Titanium-doped crystals: search by substitution energy

The goal is to find, among 8 titanium-doped crystals, one with a substitution energy of -0.52 eV ± 0.07 eV. Each candidate is calculated with PBE in GPAW. Earlier calculations give the following values of change in volume per atom for the candidates.

| candidate | crystal structure | defect | change in volume (%) |
|---|---|---|---|
| NbCo2 | cubic Laves | Ti-doped, cell of 24 atoms | -0.4 |
| Y2O3 | Ia-3 | Ti-doped, cell of 40 atoms | -1.7 |
| ZrHfSi2S2 | P4mm | Ti-doped, cell of 24 atoms | -1.3 |
| TaNb2C3 | P-3m1 | Ti-doped, cell of 24 atoms | -0.7 |
| Hf2Cu | I4/mmm | Ti-doped, cell of 27 atoms | -1.0 |
| MoGe2 | I4/mmm | Ti-doped, cell of 27 atoms | 0.6 |
| ScVSi2S2 | P4mm | Ti-doped, cell of 24 atoms | 1.0 |
| Hf4C3N | Pm-3m | Ti-doped, cell of 32 atoms | -1.1 |

Earlier results for titanium-doped crystals show that those with a larger change in volume per atom mostly have a lower substitution energy. This guides the choice of the next candidate.

The first candidate is Ti-doped Y2O3, with a substitution energy of 2.62 eV. That is too high, so a crystal with a larger change in volume per atom comes next: Ti-doped MoGe2, with a change in volume per atom of 0.6 %. It gives -0.50 eV. With this result, the sought crystal is found and the search is complete.